For 14 crystals that contain cerium, MACE-MPA-0 calculations in MACE determine the Young's modulus one crystal at a time until one matches 45.44 GPa within 6.00 GPa.

The table below shows the volume per atom of each candidate, as found in earlier calculations.

```
candidate      structure  volume per atom (Å³)
BaNaCePO6          F-43m                12.970
CeAsO             P4/nmm                17.682
LaCeCl6              P-6                27.028
CeGaNi2As           I4mm                16.743
Ce2LuYO6              Pm                14.410
LaCeCu2Sn2         P-3m1                24.394
CeZr3O8            Pm-3m                11.958
CeLu2H9            P-3m1                 8.360
CeNO4               Cmcm                17.278
CePdSn      half-Heusler                25.869
CeZnCu              Imm2                19.775
LaCeBr6              P-6                31.792
Ce2InCoAg         Pmc2_1                22.910
CaCeZr2O7           Imma                13.878
```

Earlier results for crystals that contain cerium show that those with a larger volume per atom mostly have a lower Young's modulus. This guides the choice among the candidates.

First, we calculate CeZnCu and obtain 63.74 GPa.

Too high, so we choose Ce2InCoAg, whose volume per atom is larger at 22.910 Å³. Its result is 58.45 GPa.

From a straight line through the last two points, the target lies at a volume per atom near 30.620 Å³. The nearest remaining crystal, LaCeBr6 at 31.792 Å³, returns 35.14 GPa.

A linear estimate from the last two results places the target near a volume per atom of 27.867 Å³. The closest remaining candidate is LaCeCl6, at 27.028 Å³, which yields 47.21 GPa.

With this result inside the tolerance, the search is complete.